Runs with r2SCAN in VASP determine at which strain along [100] under uniaxial stress the transverse strain of ZrVC2 (C2/m) comes to -0.22 %, within 0.05 %. Calculations are available only at -1.6, -0.8, +0.8 and +1.6 %.

We start at +1.6 % and obtain -0.50 %. As the value is too low and a crystal that is stretched in one direction usually shrinks across it, the next run uses -0.8 %. The result is 0.24 %. A linear estimate from the last two runs gives about +0.69 %. The closest setting available is +0.8 %, which yields -0.25 %. This is within tolerance of the target, -0.22 %, and the search ends after three runs.

The runs, listed in the order in which they were made:

\begin{tabular}{lr}
\hline
strain (\%) & transverse strain (\%) \\
\hline
1.6 & -0.50 \\
-0.8 & 0.24 \\
0.8 & -0.25 \\
\hline
\end{tabular}